**Finding the pressure that gives MgSe (wurtzite) a prescribed minimum optical phonon frequency**

The minimum optical phonon frequency of MgSe (wurtzite) is to be brought to 44 cm⁻¹, with a tolerance of 1 cm⁻¹, by varying the pressure. All values are obtained from PBEsol calculations in VASP. Calculations can be carried out at the following settings only: 0, 1.5, 3, 4.5 and 6 GPa.

The search is begun at 0 GPa, where 54 cm⁻¹ is found. The first run is made at an extreme setting and yields a value that is too high. The remaining settings all lie on one side of it, so 3 GPa is chosen next. The result is 48 cm⁻¹. A straight line through the last two runs reaches the target at about 5.0 GPa. The nearest available setting is 4.5 GPa, which gives 45 cm⁻¹. Since this lies within the tolerance, no further run is needed.